The question is which of 8 crystals with the spinel structure that contain sulfur has a maximum atomic spin moment of 2.95 μB, within 0.05 μB. The maximum atomic spin moment is calculated for one candidate at a time with PBE in VASP.

Values of mean nearest-neighbour distance, known for each candidate from previous calculations, are summarised in the following table.

```
candidate  mean nearest-neighbour distance (Å)
Mn2ZnS4                                 2.3294
Cr2CuS4                                 2.3018
Cr2CdS4                                 2.4375
CaCr2S4                                 2.4766
LiMn2S4                                 2.3420
Mn2CdS4                                 2.4701
MnCr2S4                                 2.3937
ZnCr2S4                                 2.3706
```

Earlier results for crystals with the spinel structure that contain sulfur show that those with a larger mean nearest-neighbour distance mostly have a larger maximum atomic spin moment. This was used to guide the choice of candidates.

1. A first calculation for ZnCr2S4 yields 2.89 μB.
2. Too low a value is found, so the search moves to a larger mean nearest-neighbour distance. For Cr2CdS4, with 2.4375 Å, 2.92 μB is obtained.

With this, the sought crystal is found, and no further candidates were calculated.